Which pressure gives GaIn2Sb2As (P3m1) a lattice parameter c of 10.94 Å, within 0.02 Å? Calculations with PBE in the unnamed code settle this. The workflow accepts only 0, 1.5, 3, 4.5 and 6 GPa as settings, so the answer has to come from this list.

Our first run uses 0 GPa and returns 11.01 Å. So far the result is too high. We know that pressure usually shortens the lattice parameters, so the next run uses 1.5 GPa and gives 10.89 Å. We find no setting that hits 10.94 Å. The results for 0 GPa and 1.5 GPa sit on either side of it, both outside the tolerance. Of the two, 1.5 GPa is closer, with 10.89 Å. A straight line through both results crosses 10.94 Å near 0.9 GPa.